This search looks for the share of Mg replaced by Zn that gives MgO (Pm-3n) a volume per atom of 14.584 Å³, with a tolerance of 0.020 Å³. All runs use MACE-MPA-0+D3(BJ) in MACE. Runs are available only at 0, 16.7, 66.7, 83.3 and 100 %.

The search starts at 0 %, which gives 14.551 Å³. Run one, at the end of the available range, fell short of the target. This left settings on a single side only. The next choice was 16.7 %, with a result of 14.596 Å³. This meets the target of 14.584 Å³ within the tolerance, and the search stops after two runs. Interpolating between the runs places exactly 14.584 Å³ at about 12.2 %.